# Finding the biaxial strain in the (10-10) plane that gives ZnTe (wurtzite) a chosen strain normal to the plane

At which biaxial strain in the (10-10) plane does the strain normal to the plane of ZnTe (wurtzite) reach -2.45 %, within 0.20 %? Calculations with Stillinger-Weber in LAMMPS answer this. Runs can be made at -2.4, -1.2, +1.2 and +2.4 % only.

At -1.2 %, the first result is 1.13 %. So far the value was too high. The search moved to +2.4 % because a crystal that is stretched in a plane usually gets thinner across it. This run gave -2.31 %. This is close enough to the target. The search took two runs in all.